Finding a target mean nearest-neighbour distance among crystals of space group Immm

Question for this entry: which of the 13 crystals of space group Immm reaches a mean nearest-neighbour distance of 2.603 Å (within 0.040 Å)? Each candidate gets its own AM05 calculation in SIESTA 5.4.2.

Candidates with their mean atomic mass, known in advance:

```
candidate   mean atomic mass (u)
LiSi                       17.51
KNa2Cl3                    31.90
Ti2WN3                     53.60
ZrTi2Ta2N5                 61.89
LiC                         9.48
Ti2MoN3                    38.95
LiGe                       39.78
CuAgAu2Sn2                133.80
MgCd2S3                    57.55
VSn3O8                     44.59
Y2AlNi2                    64.44
Ti2NbN3                    38.44
InAgBi2                   160.16
```

For crystals of space group Immm, earlier results suggest that when the mean atomic mass is higher, the mean nearest-neighbour distance is mostly larger as well. That guides my next pick.

Candidate 1 is VSn3O8. Result: 1.989 Å.

Below target. Next candidate: InAgBi2, mean atomic mass 160.16 u, which is higher. It gives 2.973 Å.

The last two results point, along a straight line, to a mean atomic mass near 116.70 u. I ran CuAgAu2Sn2, whose mean atomic mass is 133.80 u, and got 2.727 Å.

To bring the value down I chose Y2AlNi2, whose mean atomic mass of 64.44 u is lower. Its result is 2.624 Å.

This is within tolerance, so the search ends here after four runs.